Strain along a shortest lattice vector under uniaxial stress as a handle on the minimum direct gap of InTeI (single layer)

The question here is which strain along a shortest lattice vector under uniaxial stress brings the minimum direct gap of InTeI (single layer) to 1.87 eV, with a tolerance of 0.01 eV. The runs were done with PBE in VASP 6.6.1. We can run the calculations at 0, +0.75, +1.5 and +3 %, and at no other settings.

Our first run is at +0.75 %. It yields 1.96 eV.

The result lies too high. A single run shows no direction, so we add one at 0 %, giving 1.99 eV.

A straight line through the two latest results hits the target at about +3.00 %. The closest setting is +3 %, with a result of 1.87 eV.

That is close enough to the target of 1.87 eV, and the search stops.